Aim: to find the strain along [100] under uniaxial stress at which the volume per atom of CsPbBr3 (Pnma) reaches 38.586 Å³, within 0.020 Å³. Method: r2SCAN calculations in VASP 6.6.1. The available settings are limited to -1, 0, +1 and +2 %, and each run uses one of these.

Starting at -1 %, the calculation yields 38.329 Å³. At this stage the result is too low, and stretching a crystal usually gives it more volume. Setting 0 % is therefore run next. It gives 38.459 Å³.

A straight line through the last two runs reaches the target at about +1.0 %. The nearest available setting is +1 %, which gives 38.599 Å³. With this result inside the tolerance, the search is concluded.